In this exercise we look for the biaxial strain in the (001) plane at which Al4Sb3As (I-42m) has a minimum direct gap of 0.746 eV, within 0.010 eV. The calculations are done with PBEsol in Quantum ESPRESSO 7.5. In this exercise the calculations can be carried out only at the settings -2.4, -1.2, 0, +1.2 and +2.4 %, so the answer must be chosen from among these values.

Starting at +1.2 %, we find 0.867 eV. The value is above the target. Since one run alone does not show the direction, we try 0 % next and obtain 0.993 eV.

If the last two results are joined by a straight line, the target falls at about +2.4 %. We calculate at +2.4 %, the available setting nearest to it, and get 0.742 eV. This falls within the tolerance, and with it the search ends after three runs in all.